The density of states near the Fermi level of Hf4CN (Cmmm) should reach 0.612 states/eV per atom, within 0.020 states/eV per atom. The thickness of a film with (010) faces needed for this is found from PBEsol calculations in GPAW. Calculations are available only at the following settings: 3.8, 7.5, 11.3 and 15.1 Å.

A first run is made at 7.5 Å. It gives 0.808 states/eV per atom. A second run is needed to find the direction, since the value is too high. At 15.1 Å it gives 0.602 states/eV per atom. With this value inside the tolerance, the search is complete after two runs.